For CdO (rock salt), we vary the strain along [001] under uniaxial stress until the minimum direct gap matches 1.86 eV to within 0.01 eV, calculated with HSE03 in VASP. Before the calculations, each crystal structure was relaxed with r2SCAN. No setting other than 0, +0.75, +1.5 and +2.25 % can be sampled.

The search begins at 0 %, with a result of 1.94 eV.

The opening run at the edge of the range produced a value that is too high. With one side excluded, the search continues at +1.5 %, which yields 1.86 eV. The result is close enough to the target of 1.86 eV, so no further runs are needed.